### Searching films that contain iodine for one with the wanted minimum direct gap

The question was which of 15 films that contain iodine has a minimum direct gap of 4.79 eV, to within 0.20 eV. I calculated the minimum direct gap for one candidate at a time with r2SCAN in VASP. The candidates' mean nearest-neighbour distances, from calculations done earlier, are set out in this table:

```
candidate      crystal structure                    film  mean nearest-neighbour distance (Å)
Cs2PdI6(100)              I4/mmm                  13.3 Å                               2.9771
Cd2PI(11-20)                P3m1                   6.5 Å                               2.5720
NaI(001)               rock salt                  12.8 Å                               3.1847
Cs2ZrI6(111)               Fm-3m                  20.0 Å                               3.1485
CsBaI3(010)                 Pnma                   7.9 Å                               3.4646
Au4IN(100)                 I-4m2                   3.6 Å                               2.1199
CsTlICl(110)                P4mm                   6.8 Å                               3.1171
RbAuI3(100)                 C2/m                   5.9 Å                               2.8382
Ca2PI(11-20)                R-3m                  17.2 Å                               2.9303
Cd2P3I(001)                 C2/c                   3.7 Å                               2.4323
TlI(001)                       –  8 Å, Tl at the surface                               3.1876
CsI(001)                       –  8 Å, Cs at the surface                               3.8222
CsICl2(10-10)               R-3m                   7.2 Å                               2.7966
RbKIBr(110)               P4/mmm                   6.9 Å                               3.4458
CaI2(001)                   Pnnm                  11.4 Å                               3.0671
```

Earlier results for films that contain iodine show that those with a larger mean nearest-neighbour distance mostly have a larger minimum direct gap, and I used that to guide the choice. CsICl2(10-10) was calculated first and gave a minimum direct gap of 2.53 eV. The value falls short, which calls for a larger mean nearest-neighbour distance. RbKIBr(110), with 3.4458 Å, gave 4.81 eV. So this is the crystal in question, and the search ended after two runs.